Which of these 11 crystals of space group P2_1/c has a maximum zone-centre phonon frequency without LO shift of 405.26 cm⁻¹, within 20.00 cm⁻¹? We calculate the maximum zone-centre phonon frequency without LO shift one candidate at a time with PET-MAD-S 1.6 in UPET.

For each candidate, the volume per atom is already known from earlier calculations, as listed here.

```json
[
  {"candidate": "Na3YF6", "volume per atom (Å³)": 14.0},
  {"candidate": "HfWO4", "volume per atom (Å³)": 11.9},
  {"candidate": "Na3LuF6", "volume per atom (Å³)": 13.5},
  {"candidate": "LiTaO3", "volume per atom (Å³)": 12.0},
  {"candidate": "ScAl2InO6", "volume per atom (Å³)": 10.9},
  {"candidate": "BeInN", "volume per atom (Å³)": 13.7},
  {"candidate": "AuP2", "volume per atom (Å³)": 19.1},
  {"candidate": "WMoC", "volume per atom (Å³)": 12.4},
  {"candidate": "ZnSiN2", "volume per atom (Å³)": 10.8},
  {"candidate": "HfS2", "volume per atom (Å³)": 20.3},
  {"candidate": "HfSe2", "volume per atom (Å³)": 23.6}
]
```

Among crystals of space group P2_1/c, a larger volume per atom has mostly gone with a lower maximum zone-centre phonon frequency without LO shift in earlier results. That guides which candidate we try.

We start with ZnSiN2: 914.57 cm⁻¹.

That is too high, so the next pick has a larger volume per atom: HfS2, at 20.3 Å³. It gives 413.50 cm⁻¹.

So this crystal is the one we were looking for.